**Finding the pressure that gives ZnSe (zinc blende) the band gap I want**

The aim is to locate the pressure for which the band gap of ZnSe (zinc blende) comes to 1.351 eV within 0.010 eV, using PBEsol in VASP. We can run the calculation at 0, 1, 2 and 4 GPa and at no other setting.

The search begins at 0 GPa, which gives 1.233 eV. The first run used the setting at the very end of the range, and its result was too low, so the search continued with the settings on the only side left, beginning with 2 GPa. It gave 1.349 eV. With 1.349 eV at 2 GPa, the target of 1.351 eV is reached within tolerance, which took two runs.